# Searching crystals of space group I4/mmm that contain phosphorus for a target c-axis Drude plasma energy

To find a c-axis Drude plasma energy of 4.420 eV within 0.060 eV among 8 crystals of space group I4/mmm that contain phosphorus, the candidates are calculated one by one with PBEsol in Quantum ESPRESSO.

Earlier calculations provide the volume per atom for all candidates. These values are collected below.

| candidate | volume per atom (Å³) |
|---|---|
| CaNi2P2 | 13.81 |
| BaRh2P2 | 19.23 |
| CaRh2P2 | 15.30 |
| SrRh2P2 | 17.83 |
| LaNi2P2 | 14.93 |
| BaNi2P2 | 17.71 |
| YNi2P2 | 13.63 |
| LaRu2P2 | 17.05 |

Within crystals of space group I4/mmm that contain phosphorus, earlier results link a larger volume per atom to a smaller value of c-axis Drude plasma energy in most cases. The candidates are chosen accordingly.

The first candidate is CaNi2P2, with a c-axis Drude plasma energy of 5.364 eV. This result is too high, so the next candidate has a larger volume per atom: LaRu2P2, with 17.05 Å³. It gives 5.733 eV. The calculation for LaRu2P2 did not bring the result closer to the target, which shows that factors other than the volume per atom play a part. The search goes on. Because the result is too high, BaRh2P2 is calculated next. Its volume per atom of 19.23 Å³ is larger, and it yields 4.033 eV. To raise the value, the next candidate is SrRh2P2, with a smaller volume per atom of 17.83 Å³. Its result is 4.392 eV. The crystal therefore meets the requirement, and no further candidate is examined.